Which of 9 crystals that contain indium has an effective hole mass of 0.4 mₑ, within 0.1 mₑ? The effective hole mass is calculated for one candidate at a time with LDA in VASP 6.6.1. The geometries come from a prior relaxation with r2SCAN, a method other than the one used for the properties. The table below summarises the minimum direct gap for each candidate, taken from earlier calculations.

```
candidate      structure  minimum direct gap (eV)
InAlN2                Cm                      1.2
ScInO3               R32                      3.1
CaInAsO           P6_3mc                      0.7
LuYIn2O6            Imm2                      2.1
Sc3Ga2InN6          P3m1                      1.5
YGaIn2N4              Pm                      0.7
Al4GaInAs6          C222                      1.1
ScIn5N6             P3m1                      0.3
Ba4Y2ScInSe10         Cm                      1.3
```

A guide for the search comes from earlier results for crystals that contain indium. Within this group, a larger minimum direct gap mostly goes with a larger effective hole mass.

We start with LuYIn2O6. Its effective hole mass comes out as 1.3 mₑ.

Because the last result exceeds the target, Al4GaInAs6 is taken next for its smaller minimum direct gap of 1.1 eV. Its result is 0.2 mₑ.

The straight line through the two latest results reaches the target at a minimum direct gap near 1.3 eV, so Ba4Y2ScInSe10, at 1.3 eV the nearest remaining choice, is calculated next. It gives 0.4 mₑ.

This value satisfies the tolerance, and the search among the crystals stops with this one.